# Identification of a crystal with a prescribed mean nearest-neighbour distance among crystals of space group Cmc2_1

Calculations with optB88-vdW in SIESTA are performed on one candidate at a time to find which of 8 crystals of space group Cmc2_1 has a mean nearest-neighbour distance of 1.84 Å, within 0.03 Å.

The following table gives the mean atomic mass of every candidate, which is known in advance.

| candidate | mean atomic mass (u) |
|---|---|
| GeSnO2 | 55.8 |
| GeSnSe2 | 87.3 |
| Al2BN3 | 17.8 |
| GeSnS2 | 63.9 |
| NaSi2N3 | 20.2 |
| SnO | 67.4 |
| RbKS3 | 44.1 |
| RbNaS3 | 40.9 |

The choice of candidates was guided by earlier results for crystals of space group Cmc2_1, according to which those with a higher mean atomic mass mostly show a larger mean nearest-neighbour distance. For GeSnO2, the first crystal calculated, the mean nearest-neighbour distance comes out as 2.03 Å. The value is too high, and RbKS3, having a lower mean atomic mass of 44.1 u, is therefore examined. It gives 2.59 Å. Contrary to expectation, the calculation of RbKS3 moves the result away from the target. The mean atomic mass is thus not all that counts, and the search is continued. To lower the result, a crystal with a lower mean atomic mass is selected: Al2BN3 (17.8 u). Its calculation yields 1.71 Å. From a straight line through the last two points, the target is expected near a mean atomic mass of 21.7 u. Among those remaining, NaSi2N3 (20.2 u) is nearest, and its calculation gives 1.84 Å. This crystal is therefore the one that was sought, and the search was concluded after four runs.